Goal: find the pressure at which LaScSi2O7 (C2) has a lattice parameter a of 6.910 Å, within 0.007 Å. We use PBEsol calculations in GPAW. Values are available at 0, 4, 8, 12 and 16 GPa. Other settings have no entries.

The search begins at 0 GPa, with a result of 6.931 Å. The last value was too high. It is known that pressure usually shortens the lattice parameters. The next run therefore uses 4 GPa, and the result is 6.898 Å. No available setting works. 0 GPa gives a result on one side of 6.910 Å and 4 GPa on the other. They are neighbours. Both miss the tolerance. The nearest result is 6.898 Å, from 4 GPa. Interpolating between the two gives about 2.5 GPa.